Target: a density of 7.774 g/cm³ within 0.010 g/cm³ for ZrNi (Cmcm). Variable: biaxial strain in the (001) plane. Calculations: PBEsol, VASP. Restriction: the setting is limited to -2.4, -1.6, -0.8 and 0 %.

At 0 %, the first run gives 7.704 g/cm³. The value so far is too low. Since stretching a crystal usually lowers its density, the next setting is −1.6 %, on the side this indicates. It gives 7.804 g/cm³. A straight line through the last two runs reaches the target at about −1.12 %. The nearest available setting is −0.8 %, which gives 7.754 g/cm³. The target 7.774 g/cm³ falls between the results for −1.6 % and −0.8 %, which are adjacent settings. Both miss the tolerance. Closest: −0.8 %, at 7.754 g/cm³. A straight line between the two results crosses the target near −1.12 %.